At which pressure does RuSe2 (Pa-3) reach an elastic constant C12 of 84.9 GPa, within 1.0 GPa? We answer this with PBEsol calculations in Quantum ESPRESSO 7.5. Only the settings 0, 1.5, 3, 4.5 and 6 GPa are available for runs.

We start at 6 GPa and obtain 89.9 GPa. Because the first run already sat at one end of the range and came out too high, the search can only move to one side. With 3 GPa, the result is 79.0 GPa. Drawing a straight line through the last two points puts the target near 4.6 GPa. We run the closest available setting, 4.5 GPa, and get 84.5 GPa. Since this falls within the tolerance, no further run is needed.

For reference, all runs appear in the following table in order of execution.

| pressure (GPa) | C12 (GPa) |
|---|---|
| 6 | 89.9 |
| 3 | 79.0 |
| 4.5 | 84.5 |